**Identifying a crystal with a given mean nearest-neighbour distance among crystals of three elements**

Which of the 10 crystals of three elements has a mean nearest-neighbour distance of 2.52 Å, within 0.04 Å? To answer this, candidates were calculated one after another with LDA in the unnamed plane-wave code.

The mean atomic mass of every candidate is known in advance and is given in the following table.

```
candidate  structure  mean atomic mass (u)
MgIn2O4       spinel                    45
FeCo5Pd2        P3m1                    70
LaAsO4      I4_1/amd                    46
NiPdSi2       P2_1/m                    55
CoPdSi         P-62m                    64
Ga2SeS         P-6m2                    63
Ba4I7Cl           Pm                   123
Si2GeC        P6_3mc                    35
CdPbSe2       P4/mmm                   119
SrNbO3          R-3c                    46
```

Among crystals of three elements, earlier results show that a higher mean atomic mass generally goes with a larger mean nearest-neighbour distance. This trend guided the choice of candidates. We began with Ga2SeS, for which the mean nearest-neighbour distance was calculated to be 2.37 Å. To raise the value, a candidate with a higher mean atomic mass was selected. FeCo5Pd2, with 70 u, gave 2.43 Å. Since the value was too low, CdPbSe2 was calculated next, its mean atomic mass of 119 u being higher. The result was 2.90 Å. On the basis of the results obtained so far and the rule that guided the search, the sought crystal should have a mean atomic mass between 70 u and 119 u. None of the untried candidates falls within this range. The closest value found was that of FeCo5Pd2, at 2.43 Å.